An effective electron mass of 0.249 mₑ, within 0.040 mₑ, is wanted from one of 14 crystals that contain indium. Calculations with PBE+D4 in CP2K test the candidates one after another. PBEsol was used for the relaxation that preceded these calculations.

We already know the band gaps from earlier calculations. They are:

```
candidate          band gap (eV)
AlIn3P4 (R3m)                1.1
AlGaIn4P6 (P1)               1.0
In3AsP2 (I-4m2)              0.3
GaIn3P4 (R3m)                0.5
Ga3InC6N12 (R3)              1.9
Al3InN4 (P3m1)               1.4
AlGa3In8P12 (P1)             0.9
AlGaIn6N8 (P3m1)             0.4
AlIn2P3 (Cm)                 1.3
AlIn3As2P2 (Fmm2)            0.6
GaIn2P3 (Cm)                 0.8
Al3InAs2P2 (Fmm2)            1.3
GaInC3N6 (R3c)               2.1
GaIn3C6N12 (R3)              2.1
```

In crystals that contain indium, a larger band gap tends to come with a larger effective electron mass. Earlier results show this, and it steers the next pick.

We start with GaInC3N6, which gives 0.931 mₑ.

Since the value is too high, the next candidate has a smaller band gap. That is AlGa3In8P12, with 0.9 eV. Its result is 0.081 mₑ.

A linear estimate from the last two points gives a band gap of about 1.1 eV. Of those left, AlIn3P4 comes nearest, with 1.1 eV. It gives 0.090 mₑ.

Since the value is too low, the next candidate has a larger band gap. That is Al3InN4, with 1.4 eV. Its result is 0.265 mₑ.

The target was 0.249 mₑ, and this crystal meets it. We stop after four runs.